For InSb (wurtzite), the thickness of a film with (10-10) faces is varied until the band gap comes to 0.503 eV within 0.040 eV. Runs use VASP 6.6.1 with PBE. The available settings are 4.1, 8.1, 12.2 and 16.2 Å. Runs at other settings are not possible.

The search starts at 8.1 Å with a result of 0.703 eV. To find the direction from a result that is too high, a second run is made at 16.2 Å, giving 0.286 eV. Next run at 12.2 Å, between 8.1 Å and 16.2 Å, which bracket the target. It gives 0.478 eV. With this result inside the tolerance, the search for 0.503 eV is complete.